## Searching crystals that contain zinc for a target formation energy

Using PBE in Quantum ESPRESSO, we calculate the formation energy of 15 crystals that contain zinc one after another until one reaches -0.9080 eV/atom within 0.0400 eV/atom.

Each candidate's mean atomic mass, known in advance, appears in the table below.

| candidate | structure | mean atomic mass (u) |
|---|---|---|
| ZnS | P6_3mc | 49 |
| Zn2Cd2SeS3 | P3m1 | 66 |
| Zn3Te2Se | Imm2 | 88 |
| Zn7HgSe8 | Pm | 81 |
| MgZn2Cd2O5 | R3m | 46 |
| Zn4TeSe2S | Pm | 72 |
| Ti2ZnPd | P4mm | 67 |
| Zn3SO2 | Imm2 | 43 |
| MnZnCo4S8 | F-43m | 44 |
| Mg6ZnSe7 | R-3m | 55 |
| MgZnCd2Te4 | Cm | 103 |
| Ba3Zn2As4 | C2/m | 94 |
| Zn2Al3GaO8 | Cm | 29 |
| MgZn2Se3 | P3m1 | 65 |
| Zn7Te2Se2S3 | Imm2 | 69 |

We rely on earlier results for crystals that contain zinc, in which a higher mean atomic mass mostly accompanies a higher formation energy, to select among the candidates.

1. We start with Zn2Cd2SeS3, whose formation energy comes out at -0.6795 eV/atom.
2. Being above the target, this points to a crystal with a lower mean atomic mass, and Mg6ZnSe7, at 55 u, yields -1.1106 eV/atom.
3. A linear estimate from the last two points suggests a mean atomic mass near 60 u. The closest remaining candidate is MgZn2Se3, at 65 u, giving -0.8891 eV/atom.

This crystal meets the requirement, and no further candidates need checking.